Pressure and the lattice parameter c of CdCu4HgSn2Te8 (Amm2)

This section asks one question. What pressure gives CdCu4HgSn2Te8 (Amm2) a lattice parameter c of 11.937 Å, within 0.020 Å? Runs with SOGGA in VASP 6.6.1 settle it. The available settings are 0, 2, 4 and 8 GPa. No others can be used.

The search begins at 0 GPa, with a result of 12.204 Å. The current result is too high. Because pressure usually shortens the lattice parameters, the search turned to 2 GPa, which gave 12.061 Å. A straight line through the last two runs reaches the target at about 3.7 GPa. The nearest available setting is 4 GPa. It gives 11.946 Å. This meets the target of 11.937 Å within the tolerance. The search ends after three runs.

The table below lists all runs in the order they were made.

```json
[
  {"pressure (GPa)": 0, "c (Å)": 12.204},
  {"pressure (GPa)": 2, "c (Å)": 12.061},
  {"pressure (GPa)": 4, "c (Å)": 11.946}
]
```